For AgF (rock salt), we want the share of Ag replaced by Na that gives a volume per atom of 13.376 Å³ within 0.100 Å³. Calculations with PBEsol in Quantum ESPRESSO settle this. Only the settings 0, 25, 50, 75 and 100 % are available for runs.

At 50 %, the first result is 13.994 Å³.

We are above the target and cannot yet tell which way to move, so we run at 0 %. The result is 14.584 Å³.

That moved away from the target. We go to the other side instead, to 75 %, and get 13.414 Å³.

That is close enough to the target of 13.376 Å³, and the search stops.